**Finding the right strain along [001] under uniaxial stress for a chosen band gap in SnSeS (P2/m)**

We look for the strain along [001] under uniaxial stress that gives SnSeS (P2/m) a band gap of 1.79 eV, within 0.01 eV. Each run is a B3LYP calculation in PySCF. A separate method, PBE+D3(BJ), was used earlier to relax the crystal structures. Runs were possible at a fixed set of settings only. These were 0, +1, +2 and +3 %.

The first run is at 0 %. It gives 1.85 eV.

A value that is too high at an end of the range leaves just one direction to go. So the search moves to +1 %. This run gives 1.79 eV. That is within the tolerance, and the search ends.